Task: find the pressure that brings the effective hole mass of CdPbS2 (R3m) to 0.73 mₑ (tolerance 0.01 mₑ). Method: PBE, program: VASP. The calculations are restricted to the settings 0, 2, 4 and 6 GPa.

The first run, at 0 GPa, gives 0.98 mₑ. The first run, made at the end of the available range, gave too high a value. This leaves the settings on one side only. Of these, 4 GPa is next, and it yields 0.79 mₑ.

A line through the last two points meets the target at about 5.3 GPa. The run at 6 GPa, the nearest setting, yields 0.73 mₑ. The tolerance is met, so no further run is needed.